This search looks for the biaxial strain in the (100) plane at which the in-plane stress of TiTa (P4/nmm) comes to 2.4 GPa, to within 0.4 GPa. r2SCAN calculations, run in VASP. We can compute at -3, -1.5, +1.5 and +3 %, and at no setting in between.

The first calculation, at +3 %, returns 4.1 GPa. Current result: too high. Because more stretching needs more tensile stress, +1.5 % is the setting to try next. The run gives 2.2 GPa. The target is met within tolerance after two runs. No further runs.